# Bulk modulus of AlNi3 (Cu3Au type) as a function of share of Ni replaced by Pt

Using the unnamed code with PBEsol, runs for AlNi3 (Cu3Au type) at different values of share of Ni replaced by Pt are made until the bulk modulus comes within 2 GPa of 203 GPa. Only 0, 16.7, 50, 83.3 and 100 % are available as settings for the runs.

Starting point 100 % yields 253 GPa. With the starting run at the edge of the range and its value too high, all remaining candidates lie on one side. Result for 50 %: 225 GPa.

The target should fall at about 11 %, going by a straight line through the last two runs. 16.7 % is the nearest available choice and gives 210 GPa. A straight line through the last two runs reaches the target near 1 %. The nearest available setting is 0 %, which gives 204 GPa. That is within tolerance, so the search stops here.